The mean nearest-neighbour distance across crystals that contain indium and the crystal closest to a target

Target: a mean nearest-neighbour distance of 2.62 Å, with a tolerance of 0.02 Å, from a pool of 16 crystals that contain indium. We calculate candidates one by one with vdW-DF-cx in SIESTA.

For all candidates the mean atomic mass is known in advance:

| candidate | mean atomic mass (u) |
|---|---|
| AlInSbN (R3m) | 69 |
| InBiSeO2 (I4mm) | 87 |
| InBiO3 (C2/m) | 74 |
| AlGa2InSb3As (Cm) | 90 |
| In5Sn (R32) | 115 |
| ScInH2F2 (R3m) | 33 |
| ZnIn2O4 (spinel) | 51 |
| YInO3 (R32) | 50 |
| In6Sb3As2P (Cm) | 103 |
| ScInCS (P3m1) | 51 |
| GaInSbP (Pmm2) | 84 |
| InSe (P6_3/mmc) | 97 |
| GaInSbN (R3m) | 80 |
| Ga2In2AsP3 (Amm2) | 67 |
| In5AsP4 (R3m) | 77 |
| Al3In3Ni2 (P2/m) | 68 |

Among crystals that contain indium, a higher mean atomic mass has mostly gone with a larger mean nearest-neighbour distance in earlier results. That guides which candidate we try. Starting with InSe, we get 2.68 Å. Above the target, so a lower mean atomic mass is next: AlGa2InSb3As with 90 u. Result: 2.61 Å. This is the crystal we were after, found after two runs.